The target is a lattice parameter b of 6.86 Å for Ag3Sb (Pmmn), to within 0.05 Å. Runs with PBEsol in VASP at different values of the share of Ag replaced by Pb are used to locate it. We were able to run the calculations at 0, 4.17, 8.33 and 16.67 %, and at no other settings.

A first calculation at 8.33 % gives a value of 6.24 Å. That result is too low. To see which direction raises it, a second run is made at 16.67 %, giving 6.88 Å. Since this matches the target of 6.86 Å within the tolerance, no further runs are needed.